## Search among crystals that contain lutetium for a set band gap

Which of these 12 crystals that contain lutetium has a band gap of 3.04 eV, within 0.20 eV? We calculate the band gap one candidate at a time, using LDA in FLEUR MaX-R8.1. Geometry relaxation was done with a different method, PBE, before these calculations.

Candidates and their known mean atomic mass:

```
candidate,structure,mean atomic mass (u)
LuOs2Si2,I4/mmm,122.32
Lu6InAu,Pm-3,170.20
NaLuS2,R-3m,65.52
LuTaO4,P-4m2,69.99
LuF3,P-3m1,57.99
LaLuAl2O6,Imm2,46.38
LuPtBi,half-Heusler,193.01
LuYO3,P3m1,62.37
LuAu,CsCl type,185.97
CsLuS2,R-3m,93.00
LuYO3,R-3c,62.37
LuAlGa2O6,R3,43.74
```

Earlier results on crystals that contain lutetium are used here. In that group, the band gap is mostly smaller where the mean atomic mass is higher.

NaLuS2 is calculated first and gives 2.11 eV. The result is below target. We move to a lower mean atomic mass and pick LuAlGa2O6 (43.74 u). Result: 3.13 eV. This is the crystal in question, and the search is done.